**Tuning the density of BaSnO3 (cubic perovskite) by strain along [001] under uniaxial stress**

At which strain along [001] under uniaxial stress does the density of BaSnO3 (cubic perovskite) come to 7.138 g/cm³, within 0.006 g/cm³? We answer this with HSE06 calculations in the unnamed code. Runs are available at -1, 0, +1 and +2 % and at no other setting.

A first calculation at 0 % gives 7.211 g/cm³.

With the value too high, the study turns to the side that the physics favours, because stretching a crystal usually lowers its density. It runs +2 % and obtains 7.136 g/cm³.

This falls inside the tolerance, and no further run is needed.